## The share of Zn replaced by Mg at which ZnSe (zinc blende) reaches a target effective hole mass

The task: find the share of Zn replaced by Mg at which ZnSe (zinc blende) has an effective hole mass of 0.420 mₑ, to within 0.010 mₑ. We compute with PBEsol in VASP 6.6.1. The set of possible settings consists of 0, 25, 50, 75 and 100 % and nothing in between.

The first run, at 25 %, gives 0.274 mₑ. That is too low, and one run does not show which way to go, so we try 50 %. It gives 0.341 mₑ. Through the last two results, a straight line hits the target near 79 %. At 75 %, the nearest setting we can use, we get 0.415 mₑ. This matches the target 0.420 mₑ within the tolerance, so no further run is needed. The search uses three runs.